The target is an effective electron mass of 0.50 mₑ, with a tolerance of 0.03 mₑ, and the candidates are 14 crystals of three elements. Their effective electron mass is calculated one by one with SCAN in VASP 6.6.1. The geometries were taken from an earlier relaxation with r2SCAN.

The following table collects the band gap of every candidate, taken from earlier calculations.

| candidate | band gap (eV) |
|---|---|
| GeSnO4 (R-3m) | 2.7 |
| K2SnCl6 (Fm-3m) | 2.9 |
| Ge3Sn9O16 (C222) | 1.7 |
| NaAuBr2 (R-3m) | 1.2 |
| Ca2SnO4 (Pbam) | 3.4 |
| TaSeN (C2/m) | 0.6 |
| Cd2SeS (Cm) | 1.2 |
| Mg2Zn3O5 (Cm) | 2.0 |
| ZnHgS2 (Cm) | 0.8 |
| Cd3SeS2 (Cm) | 1.2 |
| In2Si2O7 (C2/m) | 3.5 |
| Hf3SnO8 (Amm2) | 3.6 |
| HfSn3O8 (Cmmm) | 1.5 |
| TiGeO4 (R-3m) | 4.5 |

Earlier results for crystals of three elements indicate that a larger band gap mostly goes together with a larger effective electron mass. The choice of candidates was based on this.

The search begins with NaAuBr2, for which the calculation gives 0.27 mₑ.

With the result too low, HfSn3O8 is chosen next for its larger band gap of 1.5 eV. It gives 0.22 mₑ.

With HfSn3O8, the result moved in the direction opposite to the one suggested by the band gap. The rule of thumb is thus only approximate, and the search proceeds. Since the result lies below the target, the next candidate should have a larger band gap. This is Mg2Zn3O5, with 2.0 eV, and its calculation gives 0.27 mₑ.

A straight line through the last two results puts the target at a band gap of about 4.3 eV. Of the remaining candidates, TiGeO4 comes nearest, with 4.5 eV, and it gives 3.33 mₑ.

With the result too high, GeSnO4 is chosen next for its smaller band gap of 2.7 eV. It gives 0.32 mₑ.

By a linear estimate from the last two runs, the target lies at a band gap of about 2.8 eV. The calculation for the nearest remaining candidate, K2SnCl6 with 2.9 eV, gives 0.48 mₑ.

The result agrees with the target of 0.50 mₑ within the tolerance, and the search among the crystals ends here.